### Finding the pressure that gives CuHgAs (P4/nmm) a desired density

Calculations with PET-MAD-S 1.6 in UPET are used to determine the pressure at which CuHgAs (P4/nmm) reaches a density of 10.45 g/cm³, allowing a deviation of 0.04 g/cm³. Calculations are available only at 0, 1.5, 3 and 6 GPa, so the answer can be given only in terms of these settings.

At 0 GPa, the initial run produces 10.17 g/cm³. The value obtained so far is too low, and since pressure raises the density, the next run was placed at 1.5 GPa, which gave 10.37 g/cm³. Since the step moved towards the target but did not reach it, the next run goes further in the same direction, to 6 GPa, and returns 10.87 g/cm³. The target therefore lies between the results at 1.5 GPa and 6 GPa, so the next run is made at 3 GPa, between the two, and gives 10.55 g/cm³. The search ends without a setting that meets the tolerance. The target of 10.45 g/cm³ lies between the results at the neighbouring settings 1.5 GPa and 3 GPa, yet neither comes close enough, the nearer being 1.5 GPa with 10.37 g/cm³. A straight line between the two results would reach the target at about 2.2 GPa.